The pressure is to be found at which InP (zinc blende) has a density of 5.09 g/cm³, within 0.03 g/cm³. Calculations are done with PBE in VASP 6.6.1. The available settings are limited to 0, 2, 4 and 8 GPa.

The search begins at 0 GPa, which gives 4.58 g/cm³.

So far the result is too low. It is known that pressure raises the density. The next setting was therefore 4 GPa, which gave 4.86 g/cm³.

The last two runs, joined by a straight line, point to about 7.3 GPa. At 8 GPa, the nearest available, 5.09 g/cm³ is obtained.

The target of 5.09 g/cm³ is met within the tolerance. The search is complete after three runs.